We determine, with r2SCAN+D3(BJ) calculations in VASP, the biaxial strain in the (0001) plane that brings the mean nearest-neighbour distance of Zn5Hg2TeS6 (R3m) to 2.3757 Å within 0.0010 Å. Calculations are available only at -2, -1, 0, +1 and +2 %.

We start at -2 %, which gives 2.3688 Å. The value so far is too low. Since stretching a crystal usually moves its atoms apart, the next setting is 0 %, which gives 2.3817 Å. From a linear estimate through the last two points, the target lies at about -0.9 %. The run at the nearest available setting, -1 %, gives 2.3757 Å. This run is within the tolerance, and the search concludes after three runs.